The target is an effective hole mass of 0.698 mₑ, with a tolerance of 0.070 mₑ. There are 10 crystals of three elements to choose from. Each effective hole mass comes from a PBEsol calculation in VASP. Before these calculations, all structures had been relaxed with r2SCAN. Each candidate has a known minimum direct gap from previous calculations. The table shows these values.

| candidate | structure | minimum direct gap (eV) |
|---|---|---|
| CaZrO3 | P4mm | 3.744 |
| AgTcO4 | I4_1/a | 1.643 |
| Al3Ga4As7 | Cm | 1.004 |
| ZrSiC2 | P6_3mc | 0.858 |
| AlInO3 | R-3c | 2.133 |
| ZrSnO3 | P4mm | 2.066 |
| Sc2AlN3 | C2/m | 0.369 |
| LuInO3 | R-3c | 1.349 |
| B4PN3 | Cm | 0.838 |
| Sr3Ti2O7 | I4/mmm | 2.123 |

Candidates are chosen with one trend in mind. In earlier results for crystals of three elements, those with a larger minimum direct gap mostly show a larger effective hole mass. Candidate one is Al3Ga4As7. Its calculated effective hole mass is 0.144 mₑ. The last result is too low. A larger minimum direct gap should help, so AgTcO4 (1.643 eV) is calculated. It gives 2.053 mₑ. A straight line through the last two results puts the target at a minimum direct gap of about 1.189 eV. Of the crystals left, LuInO3 comes nearest, with 1.349 eV. It gives 0.701 mₑ. This crystal is the one that was searched for.